A wanted volume per atom sought among crystals that contain aluminium

Calculations with r2SCAN in GPAW 26.7.0 are made for one candidate at a time, to find which of 11 crystals that contain aluminium has a volume per atom of 21.380 Å³ within 0.600 Å³.

The table below gives the mean atomic mass, which is known beforehand for each candidate.

```
candidate    structure  mean atomic mass (u)
YAl3N4            P3m1                  28.2
NbAlCo2        Heusler                  59.4
Al4As3P          I-42m                  45.5
TiAlCo4          F-43m                  51.8
Zr4Al3C6      P6_3/mmc                  39.8
Al5InN6         P4/mmm                  27.8
AlIn            P4/mmm                  70.9
ScAl2B5P8           Cm                  25.0
AlIn2As2P         Imm2                  72.9
Al2GaIn5Te8         C2                 107.4
AlAs              Pa-3                  51.0
```

For crystals that contain aluminium, a higher mean atomic mass has mostly been found together with a larger volume per atom. The next candidate is chosen on this basis.

1. ScAl2B5P8 is calculated first and yields 15.009 Å³.
2. As the value is too low, AlAs is calculated next, its mean atomic mass being higher at 51.0 u. The result is 21.211 Å³.

With this result, the search is concluded. This crystal meets the target.